**Determining the biaxial strain in the (001) plane needed for a given volume per atom of Mg3TeC (Pm-3m)**

This section shows how the biaxial strain in the (001) plane needed for a volume per atom of 18.85 Å³ in Mg3TeC (Pm-3m) can be found by calculation. We accept a deviation of 0.06 Å³ and use SevenNet-l3i5 in SevenNet 0.13.0. Only the settings -2.4, -1.2, 0, +1.2 and +2.4 % are available for the calculations.

A first calculation is made at 0 %. The result is 18.18 Å³.

The current value is too low. From physics we expect the following: stretching a crystal usually gives it more volume. Following this, we continue with +2.4 % and obtain 18.83 Å³.

With this result the target is met within the tolerance. In total the search required two runs.